This part asks at which pressure the volume per atom of BaSrHf2O6 (P4/mmm) comes to 13.58 Å³, with a tolerance of 0.04 Å³. To answer this, calculations were run with r2SCAN in VASP 6.6.1. Only a fixed set of settings is available for the runs, namely 0, 3, 6 and 9 GPa.

The search starts at 0 GPa, where the result is 14.13 Å³. The current result is too high. From physics it is known that pressure lowers the volume per atom. Following this, the next run used 6 GPa and gave 13.69 Å³. The change went the right way without reaching the target. Going further, to 9 GPa, gives 13.50 Å³. Between 6 GPa and 9 GPa there are no further settings to try, and the target of 13.58 Å³ lies between their results without either being within the tolerance. The closest result is 13.50 Å³, obtained with 9 GPa. A straight line between the two points crosses the target at about 7.7 GPa.